Candidates for a given density among crystals that contain tellurium

It is to be found which of 13 crystals that contain tellurium reaches a density of 6.00 g/cm³ to within 0.20 g/cm³. For this, SevenNet-l3i5 calculations in SevenNet are run on one candidate at a time. Each candidate is listed below with its mean atomic mass, which was known beforehand.

```
candidate           mean atomic mass (u)
CuTe (zinc blende)                  95.6
Cu3Te2Se (P-6m2)                    87.5
BeTe (zinc blende)                  68.3
Hg4Te2SeS (P4/mmm)                 146.1
Co3Ni3Sn4Te3S (Cm)                  88.8
BaLiPrTeO6 (F-43m)                  50.9
Zn5Te4Se (I-4m2)                    91.6
Zn5TeSe2S2 (Imm2)                   67.7
CdSnTeSe (R3m)                     109.4
Cd4Te3Se (P-43m)                   113.9
CuPtTeS (I-4m2)                    104.6
TlAgTe (Pnma)                      146.6
GeSnTe2 (P4/mmm)                   111.6
```

Earlier results for crystals that contain tellurium show that those with a higher mean atomic mass mostly have a higher density. This trend is used to guide the choice of candidates.

1. A first calculation was made for Zn5TeSe2S2, giving 4.81 g/cm³.
2. To bring the result up, a candidate with a higher mean atomic mass is needed. The next calculation is for Co3Ni3Sn4Te3S, with a mean atomic mass of 88.8 u, and gives 7.78 g/cm³.
3. A straight line through the last two results puts the target at a mean atomic mass of about 76.2 u. Of the remaining candidates, BeTe comes nearest (68.3 u), and it gave 4.98 g/cm³.
4. Since the result was too low, Cu3Te2Se was chosen next for its higher mean atomic mass of 87.5 u. A value of 6.06 g/cm³ was obtained.

The result matches the target, 6.00 g/cm³, and this crystal is accepted. The search is completed after four runs.